This search targets a mean nearest-neighbour distance of 2.6496 Å, within 0.0009 Å, for NbMoTe2Se2 (P-6m2). The variable is the pressure, and PBE+D3(BJ) calculations in GPAW 26.7.0 supply each value. We restrict the runs to 0, 1.5, 3 and 4.5 GPa, and no intermediate settings are computed.

We begin at 4.5 GPa and obtain 2.6446 Å. The current result is too low, and pressure usually brings the atoms closer together. The next run therefore uses 1.5 GPa and yields 2.6555 Å. The linear estimate from the last two runs points to about 3.1 GPa. We run the nearest available setting, 3 GPa, and obtain 2.6498 Å. The value now falls within the tolerance, which ends the search after three runs.